Using PBEsol in GPAW 26.7.0, I look for the biaxial strain in the (0001) plane at which W2Si (P-31m) reaches an extinction coefficient at 193 nm of 2.679, within 0.010. Available settings: -2, -1, 0, +1 and +2 %. Calculations at other settings are not possible.

Run one, at 0 %: 2.467.

That is too low, and one run does not show which way to go, so I try -1 %. It gives 2.400.

From a straight line through the last two points, the target lies at roughly +3.2 %. I use +2 % and get 2.674.

The value is close enough to 2.679, so I end the search after three runs.